We determine at what strain along [0001] under uniaxial stress the maximum zone-centre phonon frequency without LO shift of Y2ScAlO6 (R-3) comes to 725.3 cm⁻¹ within a tolerance of 1.0 cm⁻¹. The calculations are carried out with PBEsol in GPAW. Runs are available at -1.6, -0.8, 0, +0.8 and +1.6 % and at no other setting.

At 0 %, the starting point of the search, the result is 715.1 cm⁻¹. Because the value is too low and the direction of the change is not yet known, a second calculation is carried out at +0.8 %, giving 709.9 cm⁻¹. A straight line through the last two runs reaches the target at about -1.57 %. The nearest available setting is -1.6 %, and there the calculation gives 725.4 cm⁻¹. Since this falls inside the tolerance, the search ends, after three runs in total.